## Locating a target minimum direct gap for ZrSeS (C2/m) by scanning the strain along [010] under uniaxial stress

The target is a minimum direct gap of 1.31 eV (within 0.01 eV) for ZrSeS (C2/m). Calculations with GLLB-SC in GPAW locate the required strain along [010] under uniaxial stress. Geometry relaxation had been carried out with PBE+D3(BJ) before these calculations. Runs are available at -0.75, 0, +0.75 and +1.5 % and at no intermediate values.

A first calculation at -0.75 % returns 1.18 eV. An initial calculation at the limit of the range gave a value below the target. Only settings in one direction are therefore left, and 0 % follows with 1.22 eV. From a straight line through the two latest results, the target lies near +1.69 %. We use +1.5 %, the closest setting, and obtain 1.31 eV. Agreement with the target of 1.31 eV is within the tolerance, which concludes the search after three runs.